The aim here is to find the pressure that gives AlB3N4 (Amm2) a lattice parameter b of 12.7125 Å within 0.0200 Å. All calculations were done with rVV10 in the unnamed plane-wave code. Only 0.5, 1, 1.5 and 2 GPa can be used as settings.

Starting at 1 GPa, I obtain 12.8388 Å. At this point the result was too high. It is known that pressure usually shortens the lattice parameters, so the next run used 1.5 GPa and gave 12.6989 Å. This is within the tolerance of the target, so I stopped the search here. Interpolated between the calculated points, the setting for exactly 12.7125 Å is roughly 1.451 GPa.